**Picking one of the crystals of space group P3m1 by its mean nearest-neighbour distance**

Which of these 14 crystals of space group P3m1 has a mean nearest-neighbour distance of 2.39 Å, within 0.03 Å? To answer that, the candidates were calculated one at a time with PET-OMat-S in UPET.

Before starting, we already had the mean atomic mass for all candidates, given in the following table.

```json
[
  {"candidate": "Zn3SnO4", "mean atomic mass (u)": 47.4},
  {"candidate": "AlCuAg", "mean atomic mass (u)": 66.1},
  {"candidate": "ZnCd5Se4S2", "mean atomic mass (u)": 84.0},
  {"candidate": "ZrHf2C2N", "mean atomic mass (u)": 81.0},
  {"candidate": "ZnCdHg2S4", "mean atomic mass (u)": 88.4},
  {"candidate": "Sc3GaIn4N8", "mean atomic mass (u)": 48.5},
  {"candidate": "AlCoAg", "mean atomic mass (u)": 64.6},
  {"candidate": "Zr2NbMo3N6", "mean atomic mass (u)": 53.9},
  {"candidate": "GaAuBi2", "mean atomic mass (u)": 171.2},
  {"candidate": "AlGaIn2Sb4", "mean atomic mass (u)": 101.7},
  {"candidate": "Al4In2As3P3", "mean atomic mass (u)": 54.6},
  {"candidate": "MnFe3Co10", "mean atomic mass (u)": 58.0},
  {"candidate": "VTlSnC", "mean atomic mass (u)": 96.5},
  {"candidate": "SrCd2BiSb", "mean atomic mass (u)": 128.6}
]
```

A helpful pattern from earlier work on crystals of space group P3m1 is that those with a higher mean atomic mass mostly have a larger mean nearest-neighbour distance. We can use that to decide which candidate to try.

For the first run I took Zr2NbMo3N6, and the result is 2.18 Å. The result is below the target. I therefore moved to a crystal with a higher mean atomic mass, namely ZrHf2C2N (81.0 u), which gives 2.30 Å. The last two results, joined by a straight line, reach the target at a mean atomic mass near 101.3 u. AlGaIn2Sb4 is the nearest remaining candidate, at 101.7 u, and comes out at 2.76 Å. Drawing a straight line through the last two points, the target should lie near a mean atomic mass of 85.1 u. The closest remaining candidate is ZnCd5Se4S2 at 84.0 u, which gives 2.59 Å. So the search ends here with no hit. It is worth seeing how that conclusion is reached. The results and the guiding rule together say the wanted crystal should have a mean atomic mass between 81.0 u and 84.0 u, and when I checked the candidates we had not run yet, none of them fell between those values. The closest result was ZrHf2C2N's, at 2.30 Å.